The aim is to identify, among 12 crystals of three elements, one whose minimum direct gap equals 1.852 eV within 0.100 eV. Each candidate is calculated separately in SIESTA using WC. The structural parameters on which these values rest were obtained in an earlier relaxation with r2SCAN.

The following table lists the candidates together with their mean atomic mass, which is already known.

| candidate | structure | mean atomic mass (u) |
|---|---|---|
| AlGa2As3 | P3m1 | 65.20 |
| Si5GeN8 | Cc | 23.22 |
| SrTiO3 | I4/mcm | 36.70 |
| Al5Ga3As8 | Cm | 58.97 |
| Sn9Pb3O16 | C222 | 69.50 |
| MgTi2O5 | Cmcm | 25.00 |
| Ga2HgSe4 | I-4 | 93.70 |
| Ge3Sn9O16 | C222 | 55.08 |
| LaSc3Se6 | Imm2 | 74.76 |
| TlPbI3 | Pnma | 158.46 |
| Zr3HfSe8 | C2/m | 90.33 |
| La2Sn2O7 | Fd-3m | 57.02 |

Among crystals of three elements, earlier results indicate that a higher mean atomic mass mostly goes with a smaller minimum direct gap. The choice of candidates follows this trend.

The initial calculation, for Ge3Sn9O16, returns 1.418 eV. With the value too low, SrTiO3 is chosen next for its lower mean atomic mass of 36.70 u. The calculation returns 1.833 eV. With this result inside the tolerance, the crystal sought has been found after two runs.